We search 12 crystals of space group Pm for a mean nearest-neighbour distance of 2.03 Å, with a tolerance of 0.02 Å, calculating one candidate at a time with PBE in VASP.

The table below lists the mean atomic mass of each candidate, which is already known.

```
candidate,mean atomic mass (u)
Hg2Pb2Se3S,135.6
NiPtRu6Si4,81.0
ScGa3In4N8,51.6
CoNi3Si2Ge2,54.6
Ti4Ni2PdPtSi4,60.2
Nb2GaCoS2,63.1
PtIrSiGe,122.0
Si3Ge2C,40.3
CoPdSiGe,66.5
Hf3Ge3N8,61.8
ZrHf2NiSi4,77.4
In2SiGeO7,40.2
```

Among crystals of space group Pm, a higher mean atomic mass has mostly gone with a larger mean nearest-neighbour distance in earlier results. This helps us decide which candidate to try. The first candidate is PtIrSiGe, whose mean nearest-neighbour distance comes out at 2.46 Å. To bring the value down, we pick a crystal with a lower mean atomic mass: NiPtRu6Si4, at 81.0 u. This gives 2.44 Å. This is too high, so the next candidate should have a lower mean atomic mass: In2SiGeO7, with 40.2 u. It gives 1.77 Å. The last two results, joined by a straight line, point to a mean atomic mass near 56.0 u. We therefore try CoNi3Si2Ge2 (54.6 u), the nearest remaining candidate, and obtain 2.31 Å. A straight line through the last two results puts the target at a mean atomic mass of about 47.1 u. Of the remaining candidates, ScGa3In4N8 comes nearest (51.6 u), and it gives 2.04 Å. This is the crystal we were looking for, so the search stops here.